At which biaxial strain in the (100) plane does the volume per atom of Ag2CO3 (P2_1/m) reach 12.445 Å³, within 0.030 Å³? This section answers the question with PBEsol calculations in the unnamed plane-wave code. The runs can only be made at the following settings: 0, +1.5, +3 and +4.5 %.

A first calculation at 0 % yields 12.349 Å³. To correct a value that is too low, we use the fact that stretching a crystal usually gives it more volume. This leads to +1.5 %, and the run gives 12.519 Å³. The search ends without a match. Between 0 % and +1.5 % the result passes 12.445 Å³, yet both values stay outside the tolerance. The best available choice is +1.5 %, which gives 12.519 Å³. A linear estimate places the target at about +0.8 %.